Among 8 crystals of the CsCl type that contain zinc, the aim is one with an elastic constant C11 of 84 GPa, within 4 GPa. Candidates are calculated one after another with PET-OMAD-S in UPET. For each candidate, the mean nearest-neighbour distance is known from previous calculations:

| candidate | mean nearest-neighbour distance (Å) |
|---|---|
| ZnCu | 2.5194 |
| BaZn | 3.4612 |
| ZrZn | 2.8504 |
| ScZn | 2.8578 |
| ZnAu | 2.7068 |
| ZnRh | 2.5730 |
| LaZn | 3.1846 |
| LuZn | 2.9666 |

Earlier results for crystals of the CsCl type that contain zinc show that those with a larger mean nearest-neighbour distance mostly have a lower elastic constant C11. I used this to choose the candidates.

For ZrZn, the first candidate, the result is 127 GPa.

Too high. I moved to a larger mean nearest-neighbour distance with LuZn (2.9666 Å), which gives 105 GPa.

The last two results give a linear estimate of about 3.0775 Å for the mean nearest-neighbour distance. Among the remaining candidates, LaZn is nearest at 3.1846 Å. It gives 45 GPa.

The search is done and did not find the crystal. Judging from the rule and the three runs made, it should have a mean nearest-neighbour distance between 2.9666 Å and 3.1846 Å, and none of the candidates not yet tried lies between those values. Of what was computed, LuZn came closest at 105 GPa.